### Searching crystals of space group I-42d for a wanted band gap

The question is which of 12 crystals of space group I-42d has a band gap of 2.63 eV, within 0.07 eV. The band gap is calculated with HSE06 in VASP, one candidate at a time. The crystal structures had been relaxed with PBEsol before these calculations. For every candidate, the mean atomic mass is known in advance:

| candidate | mean atomic mass (u) |
|---|---|
| AgInTe2 | 119 |
| Cd2GeO4 | 52 |
| ZnCdTe2 | 108 |
| TiZnN2 | 35 |
| GeO2 | 35 |
| GaAgTe2 | 108 |
| CdSiAs2 | 73 |
| LiInSe2 | 70 |
| LiInTe2 | 94 |
| ZrS2 | 52 |
| TiCdN2 | 47 |
| CdGeP2 | 62 |

For crystals of space group I-42d, earlier results show a smaller band gap mostly in those with a higher mean atomic mass. The search follows this.

I started with GeO2. Its band gap comes out as 5.66 eV. Above the target. ZnCdTe2 has a higher mean atomic mass, 108 u, and gives 1.88 eV. A straight line through the last two results puts the target at a mean atomic mass of about 94 u. Of those left, LiInTe2 comes nearest (94 u), and it gives 2.31 eV. The value is too low, so a lower mean atomic mass is needed. CdSiAs2, at 73 u, gives 1.49 eV. Against the rule of thumb, CdSiAs2 moved the value away from the target. The mean atomic mass evidently does not decide alone. I continued from there. Since the value is too low, the next choice is TiCdN2, whose mean atomic mass is lower at 47 u. The result is 2.81 eV. Since the value is too high, the next choice is Cd2GeO4, whose mean atomic mass is higher at 52 u. The result is 2.70 eV. This is the crystal I was looking for, so the search ends here.